MgZnSe2 (R3m): thickness of a film with (11-20) faces needed for a chosen band gap

Target: a band gap of 2.71 eV for MgZnSe2 (R3m), within 0.04 eV, to be reached by adjusting the thickness of a film with (11-20) faces. Runs use PBE in VASP. The settings open to us are limited to 4.1, 8.3, 12.4 and 16.6 Å.

First run at 12.4 Å gives 2.04 eV. Too low. With one point the direction is unknown, so the next run is at 4.1 Å, giving 2.72 eV. The search ends with this run, as the result lies within the tolerance.